# Finding the share of Ge replaced by C that gives GeSn (zinc blende) a chosen density

The question is which share of Ge replaced by C brings the density of GeSn (zinc blende) to 5.705 g/cm³, within 0.050 g/cm³. Runs with SevenNet-l3i5 in SevenNet 0.13.0 are used to find it. Only the settings 0, 25, 50, 75 and 100 % are accessible in the calculations.

Starting at 100 %, the calculation returns 6.589 g/cm³. The first run was made at an extreme setting. Its result was too high. This left only the settings on one side as candidates. The next choice was 75 %, which gave 6.372 g/cm³. The direction was correct, but the step was too short. At 25 %, the result is 5.698 g/cm³. This result lies within the tolerance, so the search ends here. Interpolation between the calculated points gives about 25.5 % for exactly 5.705 g/cm³.